Finding the right biaxial strain in the (0001) plane for the density of Cd2TeS (P3m1)

At what biaxial strain in the (0001) plane does the density of Cd2TeS (P3m1) reach 5.40 g/cm³, within 0.01 g/cm³? Calculations with PBEsol in VASP 6.6.1 answer the question. Runs were possible at a fixed set of values, namely -0.75, 0, +0.75 and +1.5 %.

At 0 %, the first calculation yields 5.45 g/cm³. A known effect guides the next step: stretching a crystal usually lowers its density. The value so far is too high. So the search moves to +0.75 %. That run gives 5.40 g/cm³. This result is close enough to the target of 5.40 g/cm³. The search is over after two runs.